**GaS (P-6m2): matching a target volume per atom by varying the biaxial strain in the (0001) plane**

The task was to set the biaxial strain in the (0001) plane so that GaS (P-6m2) had a volume per atom of 21.8 Å³, within 0.1 Å³. Calculations with PBE+D3(BJ) in VASP answered it. We could run the calculations at -1.5, 0, +1.5 and +3 % and at no other settings.

The search began at -1.5 %, which gave 20.9 Å³. The current value was too low. The next step followed from the fact that stretching a crystal usually gives it more volume. We chose +1.5 %. It gave 21.8 Å³. That fell within the tolerance. No further run was needed.